## Screening crystals of space group P4mm for a set formation energy

Here we ask which of 12 crystals of space group P4mm comes within 0.10 eV/atom of a formation energy of -1.66 eV/atom. Calculations with SevenNet-l3i5 in SevenNet are run for one candidate after another. The table below gives the mean nearest-neighbour distance for each candidate, taken from earlier calculations.

| candidate | mean nearest-neighbour distance (Å) |
|---|---|
| ZrTiSn2O6 | 2.01 |
| LaYCu2Sb4 | 2.92 |
| WMoSi3Ge | 2.62 |
| Sr2HfTiO6 | 2.10 |
| NaNbBi2O6 | 2.17 |
| Ba2TiSnO6 | 2.16 |
| ZrTiPb2O6 | 2.05 |
| MnAlCoNi | 2.44 |
| Au8Sb3As | 2.84 |
| CdFeCoPb | 2.75 |
| CoNiPtRu3 | 2.57 |
| SrTiO3 | 2.08 |

We can use what earlier results tell us about crystals of space group P4mm. In these, the ones with a larger mean nearest-neighbour distance mostly also have a higher formation energy, and this steers the search.

Our first calculation is for ZrTiSn2O6, with a result of -2.32 eV/atom. The result is below the target. We therefore move to a larger mean nearest-neighbour distance and try NaNbBi2O6 (2.17 Å), which gives -1.68 eV/atom. This crystal matches the target of -1.66 eV/atom, so the search ends after two runs.